### Finding the share of P replaced by N that gives TaNbP2 (C2) a chosen mean nearest-neighbour distance

We want to find the share of P replaced by N at which TaNbP2 (C2) has a mean nearest-neighbour distance of 2.2227 Å, with a tolerance of 0.0010 Å. To do this, we run PBE calculations in VASP at several settings. Only a fixed set of settings is available for the runs, namely 0, 33.3, 66.7, 83.3 and 100 %.

The first run, at 33.3 %, gives 2.4099 Å. That is higher than we want. One run alone does not show which way the setting should change, so a second run follows at 66.7 %, giving 2.2766 Å.

A linear estimate from the last two runs puts the target at roughly 80 %. The nearest setting available is 83.3 %, and the run there yields 2.2220 Å. This meets the target within the tolerance, and the search stops here. All together, three runs were made.